## The biaxial strain in the (0001) plane at which Al6P5N (P31m) reaches a target mean nearest-neighbour distance

For Al6P5N (P31m), the biaxial strain in the (0001) plane is to be found at which the mean nearest-neighbour distance comes to 2.195 Å ± 0.002 Å. Each setting is calculated with LAK in VASP 6.6.1. We can perform runs at -1.2, 0, +1.2 and +2.4 %, but at no other settings.

We begin at 0 %, which yields 2.183 Å. The value so far is too low. Since stretching a crystal usually moves its atoms apart, the next run moves to +2.4 %, which gives 2.207 Å. A linear estimate from the last two points puts the target near +1.2 %, so the run is made at +1.2 %, the closest setting available, and gives 2.195 Å. The result lies close enough to the target of 2.195 Å, and the search stops after three runs.